## Exercise: tuning the density of HfCo6Si2Ge4 (P-6m2) through the biaxial strain in the (11-20) plane

Our target is a density of 8.709 g/cm³ for HfCo6Si2Ge4 (P-6m2), with a tolerance of 0.020 g/cm³. The quantity to vary is the biaxial strain in the (11-20) plane. Calculations are done with MACE-MPA-0 in MACE 0.3.16. Runs are possible only at the settings -2, -1, 0, +1 and +2 %.

Step 1: run at +1 %. The value is 8.592 g/cm³. Physics helps here: stretching a crystal usually lowers its density. The current value is too low. So we move to -1 %. Its result is 8.812 g/cm³. The linear estimate is -0.1 %. Of the available settings, 0 % is nearest. It yields 8.702 g/cm³. That is close enough to 8.709 g/cm³. No further run is needed.